Locating the biaxial strain in the (11-20) plane at which B2PN (R3m) attains a prescribed mean nearest-neighbour distance

Calculations with LDA in CP2K 2026.2 are used to determine the biaxial strain in the (11-20) plane at which B2PN (R3m) attains a mean nearest-neighbour distance of 1.683 Å, to within 0.001 Å. Runs are possible at no settings other than -0.8, 0, +0.8 and +1.6 %, so the question can be answered only to within the spacing of this set.

At 0 %, the starting point, the result is 1.673 Å. It is known that stretching a crystal usually moves its atoms apart. With the current value too low, this fixes the side on which the search must continue, and the run with +0.8 % returned 1.678 Å. A straight line through the last two runs reaches the target at about +1.60 %. The nearest available setting is +1.6 %, which gives 1.682 Å. With this value inside the tolerance, the search comes to an end.